Which of 14 films with (010) faces that contain tungsten has a density of states near the Fermi level of 0.79 states/eV per atom, within 0.02 states/eV per atom? We calculate the density of states near the Fermi level candidate by candidate with PBE in Quantum ESPRESSO. The table below lists the mean nearest-neighbour distance of each candidate from earlier calculations.

```
candidate,crystal structure,film,mean nearest-neighbour distance (Å)
ZrTiW2C4(010),C2/m,7.8 Å,2.099
NbW2(010),Cmmm,9.1 Å,2.724
Nb2WMo(010),Cmm2,6.9 Å,2.743
W2MoSi5Ge(010),Cm,6.9 Å,2.551
NbWSi4(010),Cmmm,4.0 Å,2.505
WMo(010),Cmmm,18.0 Å,2.709
WMoSi2Ge2(010),Cmmm,8.1 Å,2.560
W3Mo2(010),Fmmm,9.0 Å,2.682
W4Mo(010),Fmmm,4.5 Å,2.598
NbW2Mo(010),Imm2,4.5 Å,2.644
AgW2(010),Fmmm,8.9 Å,2.687
Zr3Ru2WSi3(010),Amm2,17.8 Å,2.579
WMo3N2(010),Imm2,8.5 Å,2.081
TiTa2W2Mo(010),–,"14 Å, Ti at the surface",2.736
```

Earlier results for films with (010) faces that contain tungsten show that those with a larger mean nearest-neighbour distance mostly have a higher density of states near the Fermi level. This guides the choice of the next candidate. The first candidate is AgW2(010), and its density of states near the Fermi level comes out as 0.71 states/eV per atom. The result lies below the target. We move to a larger mean nearest-neighbour distance and choose Nb2WMo(010) (2.743 Å), which yields 1.11 states/eV per atom. A straight line through the last two results puts the target at a mean nearest-neighbour distance of about 2.698 Å. Among the remaining candidates WMo(010) comes nearest (2.709 Å), and it gives 0.65 states/eV per atom. Too low. Next comes TiTa2W2Mo(010), with a larger mean nearest-neighbour distance of 2.736 Å. We obtain 1.12 states/eV per atom. This is too high, so we take a crystal with a smaller mean nearest-neighbour distance next: NbW2(010), whose mean nearest-neighbour distance is 2.724 Å. It gives 0.78 states/eV per atom. The value meets the target of 0.79 states/eV per atom within the tolerance, so this crystal is the one we want.